The pressure at which CrSb (NiAs type) reaches a given maximum atomic spin moment

At what pressure does the maximum atomic spin moment of CrSb (NiAs type) come to 2.33 μB, within 0.01 μB? This is answered by calculations with PBE, carried out in FLEUR. The calculations use structures that had first been relaxed with LDA. Within this data set, results can only be looked up at 0, 2.5, 5, 7.5 and 10 GPa.

The first run, at 2.5 GPa, gives 2.40 μB.

Since the value is too high and the direction is not yet known, a second run is made at 0 GPa. The result is 2.46 μB.

A straight line through the last two runs reaches the target at about 5.4 GPa. The nearest available setting is 5 GPa, which gives 2.34 μB.

The target is met at 5 GPa, with a result of 2.34 μB. This took three runs.

For reference, every run mentioned so far is collected in the following table in the order it was carried out.

| pressure (GPa) | max. spin moment of an atom (μB) |
|---|---|
| 2.5 | 2.40 |
| 0 | 2.46 |
| 5 | 2.34 |